Which of 10 films with (0001) faces has an ionisation energy of 4.004 eV, within 0.100 eV? We calculate the ionisation energy one candidate at a time with PBEsol in VASP.

The candidates and their band gap, as obtained in earlier calculations, are:

```
candidate	crystal structure	film	band gap (eV)
Si(0001)	P6_3/mmc	6.3 Å, H-capped	1.1
Na3P(0001)	P6_3/mmc	8.8 Å	0.5
Ge15P2N18(0001)	–	8 Å, P at the surface	1.0
Sc2O3(0001)	R-3c	7.1 Å	4.8
Na3Sb(0001)	P6_3/mmc	9.5 Å	0.6
CaMg2Sb2(0001)	P-3m1	7.5 Å	1.4
YbMg2Sb2(0001)	P-3m1	22.2 Å	0.9
Sc2Al8O15(0001)	–	11 Å, Sc at the surface	2.0
Ba9Sc2GaN9(0001)	–	8 Å, Sc at the surface	0.4
AlGaO3(0001)	R-3	4.4 Å	2.8
```

Among films with (0001) faces, previous calculations indicate that those with a larger band gap tend to have a higher ionisation energy. The search uses this trend.

We start with Ba9Sc2GaN9(0001), which gives 2.412 eV. Since the value lies below the target, we choose CaMg2Sb2(0001), a crystal with a larger band gap (1.4 eV). It returns 4.017 eV. With the target of 4.004 eV met, this crystal is the one sought, found after two runs.